## Finding the shear strain between [100] and [010] that gives Ti2CN (Cmmm) the mean nearest-neighbour distance we want

This example shows how to search for the shear strain between [100] and [010] that brings the mean nearest-neighbour distance of Ti2CN (Cmmm) to 2.109 Å, within 0.002 Å. Each run is an r2SCAN calculation in VASP 6.6.1. You cannot pick any setting you like, though. A run can be carried out at 0, +1.5, +3 and +4.5 % only.

Our first calculation is at 0 %. The result is 2.128 Å. Our first run sat at one end of the range of settings, and the value it gave was too high. The only way forward is towards the other end, so we try +1.5 % next and obtain 2.121 Å. Fitting a straight line to the last two runs puts the target at about +4.1 %. Running at the nearest available setting, +4.5 %, we obtain 2.093 Å. A linear estimate from the last two runs points to about +2.8 %. The nearest setting we can use is +3 %, and it gives 2.108 Å. This is within the tolerance, so the search ends here.